### Dependence of the volume per atom of NbSbCl8 (C2/m) on pressure

This section determines the pressure at which the volume per atom of NbSbCl8 (C2/m) reaches 25.2 Å³, within 0.1 Å³, using PBE+D3(BJ) calculations in VASP 6.6.1. Calculations are available only at the settings 0, 0.5, 1 and 2 GPa.

The first run, at 0 GPa, gives 26.7 Å³.

Physical reasoning fixes the next step. The present value is too high, and pressure lowers the volume per atom, so the search continues with 1 GPa, giving 25.2 Å³.

The run at 1 GPa gives 25.2 Å³, which meets the target of 25.2 Å³. The search required two runs.